Calculations with PBE+D3(BJ) in ABINIT were used to find the biaxial strain in the (11-20) plane at which Te (P3_121) attains a volume per atom of 32.5 Å³, within 0.1 Å³. The settings available for the runs are limited to -1.5, -0.75, 0, +0.75 and +1.5 %.

A first run was made at 0 % and gave 31.9 Å³.
Because stretching a crystal usually gives it more volume, a value that is too low indicates on which side the next setting should lie. Accordingly, +1.5 % was tried, with a result of 32.5 Å³.
This result is within the tolerance, so the search was concluded.